## AlN (rock salt): density against biaxial strain in the (110) plane

Task: find the biaxial strain in the (110) plane at which AlN (rock salt) has a density of 4.22 g/cm³, within 0.02 g/cm³. The runs use r2SCAN in GPAW. The choice of setting is limited to -4.5, -3, -1.5 and 0 %.

The calculation at 0 % comes first. It gives 4.11 g/cm³. The current value is too low. Physics tells us that stretching a crystal usually lowers its density. This points to -1.5 %, which gives 4.22 g/cm³. The result is close enough to 4.22 g/cm³. The search ends after two runs.